# Finding the pressure that gives AlIr (CsCl type) a target elastic constant C12

At which pressure does the elastic constant C12 of AlIr (CsCl type) come to 225.8 GPa, within 2.0 GPa? To answer this, PBEsol calculations are run in VASP 6.6.1 at several settings. No run can be made at settings other than 0, 2.5, 5 and 10 GPa.

The search starts at 0 GPa, where the result is 208.6 GPa. With the first run at the edge of the available settings already too low, the search can only continue in one direction. It proceeds to 2.5 GPa, where the result is 217.6 GPa. A straight line through the last two runs reaches the target at about 4.8 GPa. The nearest available setting is 5 GPa, which gives 226.5 GPa. The search is complete after three runs, because this value is within the tolerance.